### Selecting crystals that contain titanium by density

Among 13 crystals that contain titanium, the one sought has a density of 5.507 g/cm³, allowing 0.200 g/cm³. Its density is obtained candidate by candidate with PET-OMat-S in UPET.

Each candidate's mean atomic mass, known beforehand, is given in the following table.

\begin{tabular}{lr}
\hline
candidate & mean atomic mass (u) \\
\hline
Ti2PtWSi4 (Pm) & 73.37 \\
Ti6NbN7 (R-3m) & 34.15 \\
Ti2V2Si3Sn (Pm) & 50.07 \\
Ti3Ag (I4/mmm) & 62.87 \\
Hf2TiC3 (Immm) & 73.48 \\
Ti3AlN4 (Pm-3m) & 28.33 \\
Hf2TiSiO8 (Pm) & 46.74 \\
TiSe (NiAs type) & 63.42 \\
Ti2SiGe (Pmmm) & 49.11 \\
Ti2TaNbCo12 (I4/mmm) & 67.30 \\
TiSnO4 (P-42\_1m) & 38.43 \\
Zr2TiNbN4 (P4/mmm) & 47.41 \\
HfTiWN3 (Imm2) & 75.37 \\
\hline
\end{tabular}

Within crystals that contain titanium, earlier results link a higher mean atomic mass to a higher density in most cases, which guides the choice of candidates.

TiSe comes first. Its density is 6.111 g/cm³. Since the result exceeds the target, Ti3Ag follows, its mean atomic mass being lower at 62.87 u. The result is 6.096 g/cm³. With the result too high, Ti2V2Si3Sn is chosen for its lower mean atomic mass of 50.07 u. It returns 5.367 g/cm³. This crystal matches the target of 5.507 g/cm³ and is the one that was looked for. The search ends after three runs.